I searched 11 crystals of space group R-3c that contain oxygen for a mean nearest-neighbour distance of 2.145 Å, allowing 0.030 Å either way, calculating one candidate at a time with PBEsol in VASP.

I already had the mean atomic mass of each candidate. The list follows.

\begin{tabular}{lr}
\hline
candidate & mean atomic mass (u) \\
\hline
Sr4PtO6 & 58.32 \\
Sr3FeIrO6 & 55.17 \\
LaVO3 & 47.57 \\
HfHgO3 & 85.42 \\
NaSr3IrO6 & 52.19 \\
Fe2O3 & 31.94 \\
LiTaO3 & 47.18 \\
NiSbO3 & 45.69 \\
FeCO3 & 23.17 \\
CaCO3 & 20.02 \\
TiHgO3 & 59.29 \\
\hline
\end{tabular}

For crystals of space group R-3c that contain oxygen, the earlier data suggest a pattern: the mean atomic mass and the mean nearest-neighbour distance mostly rise together. So when I needed a larger mean nearest-neighbour distance, I looked at candidates with a higher mean atomic mass. I started with NiSbO3, whose mean nearest-neighbour distance came out as 1.991 Å. The value lies below the target, so I went on to Sr3FeIrO6, whose mean atomic mass is higher (55.17 u). It gave 2.158 Å. With this result within the tolerance, the search is over after two runs, and this is the crystal I was after.